This search looks for the biaxial strain in the (001) plane that brings the in-plane stress of LuNbSi2O8 (I-4m2) to 9.49 GPa within 1.00 GPa. All runs use SevenNet-l3i5+D3(BJ) in SevenNet 0.13.0. Only the settings -3, -1.5, +1.5 and +3 % were available for the runs.

At +1.5 %, the first run yields 5.46 GPa. With the value too low, the choice of the next setting follows from the fact that more stretching needs more tensile stress. It is +3 %, with a result of 9.93 GPa. With this value inside the tolerance, the search stops after two runs. Between the runs, an interpolation places the setting for exactly 9.49 GPa near +2.85 %.